Strain along [010] under uniaxial stress and the band gap of SrSnO3 (Imma)

The strain along [010] under uniaxial stress is varied until the calculated band gap of SrSnO3 (Imma) comes within 0.01 eV of 3.19 eV. All runs use mTASK in VASP. The crystal structures were relaxed beforehand with HSE06, a different method from the one used for these values. Runs are restricted to the settings 0, +1.2, +2.4 and +3.6 %.

The first run, at 0 %, gives 3.35 eV.

At the limit of the range the value obtained was higher than required. The search therefore moves inward to +2.4 %, for which the calculation gives 3.19 eV. This result lies within the tolerance, and the search ended.